Identification of a crystal with a given Young's modulus among crystals that contain arsenic

This section searches 10 crystals that contain arsenic for a Young's modulus of 85.8 GPa within 2.0 GPa, calculating one candidate at a time with GFN1-xTB in tblite. The following table lists the candidates together with their volume per atom, taken from earlier calculations.

\begin{tabular}{lr}
\hline
candidate & volume per atom (Å³) \\
\hline
AlGa4InAs6 (Cm) & 23.779 \\
In6AsP5 (C222) & 26.830 \\
Al5GaAs3P3 (P3m1) & 21.710 \\
Al2GaAs3 (Imm2) & 22.437 \\
Al7InAs3P5 (Cm) & 22.031 \\
Al4GaAsP4 (I-4) & 21.603 \\
AlGaInAs3 (P1) & 23.381 \\
In7As2P3N2 (Cm) & 23.482 \\
B4As2PN (R3m) & 11.102 \\
AlGa3In2As3P3 (P1) & 23.475 \\
\hline
\end{tabular}

Among crystals that contain arsenic, a larger volume per atom has mostly gone with a lower Young's modulus in earlier results, and the choice is made accordingly.

In6AsP5 is calculated first and gives 63.1 GPa. This is too low, so a crystal with a smaller volume per atom is taken next: AlGa4InAs6, with a volume per atom of 23.779 Å³. It gives 70.0 GPa. Since the value is too low, the search moves to a smaller volume per atom and takes Al2GaAs3 (22.437 Å³), which yields 74.6 GPa. The value lies below the target. Choosing a smaller volume per atom, the next candidate is Al5GaAs3P3 at 21.710 Å³, giving 85.0 GPa. The crystal thus meets the target of 85.8 GPa, and no further candidate is examined.